For CuRh2N2Cl2 (R3m), the question was which biaxial strain in the (11-20) plane would bring the volume per atom to 13.781 Å³, within 0.020 Å³. Runs with PBEsol in VASP 6.6.1 were made to settle it. The available settings were 0, +0.75, +1.5 and +2.25 %, and no calculations were made between or beyond them.

At 0 %, the first calculation gave 13.686 Å³. The result so far was too low. Since stretching a crystal usually gives it more volume, the next run used +0.75 %, which gave 13.792 Å³.

This was within the tolerance of the target, and the search ended after two runs. Interpolating between the runs, exactly 13.781 Å³ would have been reached at about +0.672 %.